**Screening crystals of three elements for a target density of states near the Fermi level**

The task was to identify which of 11 crystals of three elements has a density of states near the Fermi level of 0.11 states/eV per atom within 0.02 states/eV per atom. The density of states near the Fermi level was computed successively for individual candidates with MS2 in GPAW. These calculations were performed on structures relaxed earlier with rev-vdW-DF2.

Below, each candidate is listed together with its known mean atomic mass.

\begin{tabular}{lrr}
\hline
candidate & structure & mean atomic mass (u) \\
\hline
CuSnS2 & P4mm & 61.59 \\
Si2GeC3 & P3m1 & 27.47 \\
CuSn3O4 & P4mm & 60.46 \\
SiPb2C & P-6m2 & 113.62 \\
ZnSnS2 & P4mm & 62.05 \\
Fe2Ge2O5 & P-3m1 & 37.44 \\
Ga2Ge2S5 & P-3m1 & 49.45 \\
NbSbBr & P-6m2 & 98.19 \\
Ga2Ge2Te5 & P-3m1 & 102.52 \\
ZnSnSe2 & P4mm & 85.51 \\
Si4GeC3 & Pmm2 & 27.63 \\
\hline
\end{tabular}

The choice of candidates was guided by earlier results for crystals of three elements, in which a higher mean atomic mass mostly goes with a higher density of states near the Fermi level.

For CuSnS2, the first candidate, the calculation yields 0.33 states/eV per atom. As the result exceeds the target, we turned to a crystal with a lower mean atomic mass, namely Si4GeC3 (27.63 u), which yields 0.11 states/eV per atom. With the tolerance met, this crystal is identified as the one sought.